### Log: screening crystals of 5 elements by formation energy

Using PBEsol in Quantum ESPRESSO, I compute the formation energy of one candidate after another among 13 crystals of 5 elements until one is at -2.0888 eV/atom to within 0.1000 eV/atom.

For each candidate I already have the mean atomic mass:

| candidate | structure | mean atomic mass (u) |
|---|---|---|
| CdSnPbTe2Se | Cm | 128.7 |
| SiGeSnPbO8 | P2 | 46.2 |
| CaZrHfPbO6 | I-4 | 61.3 |
| BaSrNiAsO6 | P4/nmm | 45.5 |
| ZrHfPdPtSi2 | Pmc2_1 | 104.6 |
| Ba2SrCaNb4O12 | I4/mmm | 48.3 |
| BaZrNbPbO6 | P4_2/mmc | 62.5 |
| Cs2CdSeSO6 | R3m | 53.2 |
| ZrSiGePbO8 | P2 | 43.9 |
| AlGa4InAs5P | Cm | 68.9 |
| ScAl4Ga2InO12 | Pm | 30.0 |
| BaMoAsPO8 | Cm | 38.9 |
| Ti2Al2Cu2PdPt | P-4m2 | 72.3 |

For crystals of 5 elements, earlier results suggest that when the mean atomic mass is higher, the formation energy is mostly higher as well. That guides my next pick.

For SiGeSnPbO8, the first candidate, the result is -1.6710 eV/atom. To bring the value down I chose ScAl4Ga2InO12, whose mean atomic mass of 30.0 u is lower. Its result is -2.5976 eV/atom. The last two results point, along a straight line, to a mean atomic mass near 38.9 u. I ran BaMoAsPO8, whose mean atomic mass is 38.9 u, and got -2.0807 eV/atom. Close enough to -2.0888 eV/atom. This is the one.